For Zn8TeSeS6 (Cm), runs with SevenNet-l3i5+D3(BJ) in SevenNet were used to locate the share of Zn replaced by Mg that gives a lattice parameter b of 4.0259 Å ± 0.0100 Å. Results exist for the settings 0, 25, 62.5, 87.5 and 100 % only. Intermediate settings were not computed.

The run at 25 %, the first of the series, gives 3.9057 Å. Being too low, the result calls for a second run. With no direction known from one run, 0 % is chosen, giving 3.8792 Å.

The last step moved away from the target, so the next run is made on the other side, at 62.5 %. It gives 3.9973 Å. A straight line through the last two runs reaches the target at about 78 %. The nearest available setting is 87.5 %, which gives 4.0526 Å. For this entry no available setting is accepted. The target, 4.0259 Å, falls between the results at 62.5 % and 87.5 %, two neighbouring settings, and neither is within the tolerance. The closest value, 4.0526 Å, comes from 87.5 %. On a straight line between the two results the target corresponds to about 75 %.